At what strain along [111] under uniaxial stress does the maximum zone-centre phonon frequency without LO shift of Si3SnC4 (P-43m) reach 723.73 cm⁻¹, within 0.80 cm⁻¹? We answer this with GFN1-xTB calculations in tblite 0.8.0. The calculations can be done at -1, -0.5, 0, +0.5 and +1 %. No other settings are available.

Our first setting is -0.5 %. It gives 731.63 cm⁻¹. This is above the target. One point alone shows no direction, so we add a run at +0.5 %. It gives 724.03 cm⁻¹. This is close enough to the target of 723.73 cm⁻¹, and we stop after two runs.